**Progress on matching a set longitudinal speed of sound among crystals of space group Pmm2 that contain antimony**

Our aim was to identify, among 13 crystals of space group Pmm2 that contain antimony, a crystal with a longitudinal speed of sound of 3.85 km/s to within 0.10 km/s. Each candidate's longitudinal speed of sound was calculated in turn with MACE-MPA-0 in MACE 0.3.16.

Earlier calculations have already given the mean nearest-neighbour distance for every candidate, and these values are collected in the following table.

| candidate | mean nearest-neighbour distance (Å) |
|---|---|
| In3Ag3Sb2 | 2.839 |
| GaB3SbAs3 | 2.186 |
| Al2In2SbAs2P | 2.519 |
| Ag12Sn3Sb | 2.990 |
| LaCeAu2Bi2Sb2 | 3.114 |
| In3Cu3Sb2 | 2.681 |
| Ga3InSb4 | 2.707 |
| Ca2Ag2SbAs | 2.819 |
| AlSb3P4 | 2.542 |
| TaNb3Sb4 | 2.806 |
| ZnSnSbP | 2.525 |
| In3Au3Sb2 | 2.788 |
| Cu6Ag6Sn3Sb | 2.787 |

Earlier results for crystals of space group Pmm2 that contain antimony show that those with a larger mean nearest-neighbour distance mostly have a lower longitudinal speed of sound, and this was used to guide the choice of candidates. The first candidate was Al2In2SbAs2P, whose longitudinal speed of sound came out as 4.66 km/s. The result was too high. We therefore chose a candidate with a larger mean nearest-neighbour distance, Ga3InSb4 with 2.707 Å, and obtained 3.81 km/s. That matches the target of 3.85 km/s, and the search was complete.